This brief looks for the pressure at which Al4InSb5 (R3m) has a band gap of 1.133 eV, to within 0.004 eV. The calculations use r2SCAN and are run with VASP. For reference, the available settings are 0, 1, 2 and 3 GPa, and no others.

At 1 GPa, the first calculation yields 1.164 eV. The value is above the target, and a single run cannot tell the direction, so we try 3 GPa next. The result is 1.099 eV. A linear estimate based on the two most recent runs points to about 2.0 GPa. Running at the nearest setting, 2 GPa, gives 1.133 eV. With this, the target of 1.133 eV is reached within the tolerance, and no further runs are needed.